This entry searches 10 crystals of space group I-4 for one with a Debye temperature of 131.18 K, within 20.00 K. Each candidate is calculated in turn with SevenNet-l3i5 in SevenNet 0.13.0. Each candidate's mean atomic mass is already available, as listed here.

\begin{tabular}{lr}
\hline
candidate & mean atomic mass (u) \\
\hline
MgCdPb2As4 & 106.4 \\
Sn9C & 108.0 \\
LuYV2O8 & 41.1 \\
Zr2SiGeO8 & 34.3 \\
AlInCu2Te4 & 97.4 \\
AlGaAg2S4 & 55.1 \\
ZnIn2S4 & 60.5 \\
Si4SnC5 & 29.1 \\
Sc2CdTe4 & 101.8 \\
Mg2HfSiAs4 & 69.4 \\
\hline
\end{tabular}

Earlier results for crystals of space group I-4 show that those with a higher mean atomic mass mostly have a lower Debye temperature, which helps guide the choice. The first crystal calculated is AlGaAg2S4. Its Debye temperature is 248.12 K. Too high. Moving to a higher mean atomic mass, the next choice is Mg2HfSiAs4 (69.4 u), which yields 189.61 K. That is above the target. Next comes AlInCu2Te4, with a higher mean atomic mass of 97.4 u, and it gives 201.63 K. With AlInCu2Te4, the result went the wrong way. The mean atomic mass alone does not decide the outcome, and the search carries on. Since the result is above the target, a crystal with a higher mean atomic mass comes next. MgCdPb2As4, at 106.4 u, gives 159.67 K. That is too high, so the next candidate has a higher mean atomic mass: Sn9C, with 108.0 u. It gives 136.41 K. That matches 131.18 K within the tolerance, so this crystal is the one sought, found after five runs.